### Finding the pressure that sets the lattice parameter c of Co7Ir3 (P3m1)

At which pressure does the lattice parameter c of Co7Ir3 (P3m1) reach 20.39 Å, within 0.02 Å? Calculations with PET-OMat-S in UPET 0.3.1 answer this. We can run the calculation at 0, 2.5, 5 and 10 GPa only.

We begin at 2.5 GPa and get 20.29 Å. The current value is too low. Physics tells us that pressure usually shortens the lattice parameters. This points to 0 GPa, which gives 20.38 Å. That is close enough. The search took two runs.